# Which biaxial strain in the (001) plane yields the wanted density in AuPdPb4 (I422)

The goal is the biaxial strain in the (001) plane at which AuPdPb4 (I422) has a density of 12.68 g/cm³, to within 0.03 g/cm³. Each run uses PET-MAD-S 1.6 in UPET. The available settings are -2.4, -1.2, 0, +1.2 and +2.4 %. No others can be computed.

Start at 0 %. This gives 12.58 g/cm³. So far the result is too low. We know that stretching a crystal usually lowers its density. That points to -1.2 %, which gives 12.70 g/cm³. This meets the target, 12.68 g/cm³, within the tolerance. The search took two runs.